Here the target is a linear thermal expansion coefficient at 300 K of 18.2 ×10⁻⁶/K, within 0.6 ×10⁻⁶/K. There are 9 crystals of space group P6_3/mmc to choose from. We work through them one at a time with PBEsol in VASP. From earlier calculations we have the bulk modulus of all candidates. The table lists them.

```
candidate  bulk modulus (GPa)
Li3Sb                   29.87
BaMg2                   23.20
KZnSb                   28.04
Nb2SiAs                164.23
TiAlAg                 122.38
KZnP                    41.44
AlInO3                 196.95
KNbO2                  152.90
KZnAs                   35.38
```

Among crystals of space group P6_3/mmc, a higher bulk modulus mostly goes with a smaller linear thermal expansion coefficient at 300 K. We use this to choose the next candidate.

First up is KZnSb, with a result of 22.6 ×10⁻⁶/K. This is above the target. Next comes KZnP, whose bulk modulus is higher: 41.44 GPa. It gives 18.7 ×10⁻⁶/K. So this crystal is the one sought. We stop here.